## Searching crystals that contain nitrogen for a wanted minimum direct gap

The goal here is to find, among 8 crystals that contain nitrogen, one with a minimum direct gap of 3.6 eV, within 0.1 eV. Candidates were calculated one after another with revPBE in Quantum ESPRESSO 7.5. Be aware that the structures were not relaxed with the same method. The relaxation was done earlier with PBE.

Below are the candidates with their mean atomic mass, a property known in advance.

```json
[
  {"candidate": "Sc4In2BN7", "structure": "Imm2", "mean atomic mass (u)": 37},
  {"candidate": "YSc3AlN5", "structure": "R3m", "mean atomic mass (u)": 32},
  {"candidate": "Al3GaB2N6", "structure": "P3m1", "mean atomic mass (u)": 21},
  {"candidate": "Sc4GaIn2N7", "structure": "Imm2", "mean atomic mass (u)": 41},
  {"candidate": "ScInN2", "structure": "R-3m", "mean atomic mass (u)": 47},
  {"candidate": "GaInN2", "structure": "P3m1", "mean atomic mass (u)": 53},
  {"candidate": "GaIn2N3", "structure": "Cc", "mean atomic mass (u)": 57},
  {"candidate": "Sc8AlInN10", "structure": "R-3m", "mean atomic mass (u)": 32}
]
```

For crystals that contain nitrogen, previous calculations suggest a simple rule: where the mean atomic mass is higher, the minimum direct gap is mostly smaller. The next candidate is picked accordingly.

1. Starting with GaInN2, the calculated minimum direct gap is 0.3 eV.
2. That is too low, so a crystal with a lower mean atomic mass comes next: Al3GaB2N6, with a mean atomic mass of 21 u. It gives 3.6 eV.

This crystal is the one we were looking for, so the search stops here.